Calculations with PBE in VASP 6.6.1 are used to find which of 10 crystals that contain arsenic has a maximum atomic spin moment of 2.6 μB, within 0.1 μB. They are made for one candidate at a time. The geometry of each crystal comes from an earlier relaxation with PBEsol, which is a different method from the one used here. The following table gives, for each candidate, the density of states near the Fermi level obtained in earlier calculations.

| candidate | DOS within 0.2 eV of the Fermi level (states/eV per atom) |
|---|---|
| LaCrAsS (P4/nmm) | 0.228 |
| MnAs (NiAs type) | 0.709 |
| Ba2Mn3As2O2 (I-4m2) | 0.374 |
| CsSrFe4As4 (C2/m) | 0.760 |
| RbFe2As2 (I4/mmm) | 0.789 |
| VMnSbAs (P3m1) | 0.713 |
| YCrAsS (P4/nmm) | 0.250 |
| FeAs (NiAs type) | 0.855 |
| VMnAs (P4/nmm) | 1.078 |
| Ni8AsC (P4/mmm) | 1.352 |

In earlier results for crystals that contain arsenic, the crystals whose density of states near the Fermi level is higher mostly have a maximum atomic spin moment that is smaller. This trend guides the choice.

For LaCrAsS, the first candidate, the calculation gives a maximum atomic spin moment of 3.0 μB. Since the value is too high, the next candidate is Ba2Mn3As2O2, with a higher density of states near the Fermi level of 0.374 states/eV per atom. Its result is 3.9 μB. Against expectation, Ba2Mn3As2O2 ends up further from the target. The density of states near the Fermi level is a guide, not a law, and the search continues. To bring the value down, we move to a higher density of states near the Fermi level and take RbFe2As2, at 0.789 states/eV per atom. The calculation gives 1.0 μB. The value falls short, so we pick MnAs, whose density of states near the Fermi level is lower at 0.709 states/eV per atom. It yields 2.6 μB. With this, the crystal that matches the target of 2.6 μB has been found.